Candidates from crystals of space group I4_1md that contain silicon for a given formation energy

Using VASP with LDA, candidates among 11 crystals of space group I4_1md that contain silicon are calculated one by one until one has a formation energy of -0.6694 eV/atom, within 0.1000 eV/atom.

Listed here: mean nearest-neighbour distance for every candidate, taken from earlier calculations.

\begin{tabular}{lr}
\hline
candidate & mean nearest-neighbour distance (Å) \\
\hline
ZrSiO4 & 1.80 \\
TiMoSi & 2.43 \\
SnSiO4 & 1.80 \\
LaPtSi & 2.65 \\
LaAlSi & 2.69 \\
LaMgSi & 2.79 \\
HfSiO4 & 1.80 \\
SiGeO4 & 1.78 \\
W2Si3Ge & 2.59 \\
LaTiSi & 2.72 \\
LaNiSi & 2.55 \\
\hline
\end{tabular}

Guide for the choice: in earlier results for crystals of space group I4_1md that contain silicon, mean nearest-neighbour distance and formation energy mostly rise together.

Run 1 is ZrSiO4. Result: -3.3063 eV/atom. To bring the value up, LaAlSi is chosen (mean nearest-neighbour distance 2.69 Å, larger). Result: -0.7040 eV/atom. It meets the target of -0.6694 eV/atom. This is the crystal sought.